Using PET-OMAD-S in UPET 0.3.1, the biaxial strain in the (110) plane was adjusted from run to run to bring the mean nearest-neighbour distance of Mg2SiSnAs4 (I-4) to 2.4465 Å, within 0.0010 Å. The available settings are limited to -3, -2, -1 and 0 %.

Run 1 is at 0 % and gives 2.4574 Å.

The value so far is too high. Since stretching a crystal usually moves its atoms apart, the next run used -1 %, which gave 2.4471 Å.

As this is close enough to the target of 2.4465 Å, no further runs were needed.